Search over share of Pb replaced by Sn for the volume per atom of Pb3SeS2 (I4/mmm)

The aim was a volume per atom of 27.9 Å³ for Pb3SeS2 (I4/mmm), with a tolerance of 0.1 Å³, reached by varying the share of Pb replaced by Sn. All runs were done in MACE at the MACE-MPA-0 level. Runs were available for 0, 16.7, 66.7 and 100 %, and only for these.

Starting at 0 %, the calculation returned 28.3 Å³. The value from the first run was too high. That run had used an extreme setting, so all remaining settings lay on one side of it, and 16.7 % came next, giving 27.9 Å³. With this the target of 27.9 Å³ was met within the tolerance, and the search stopped.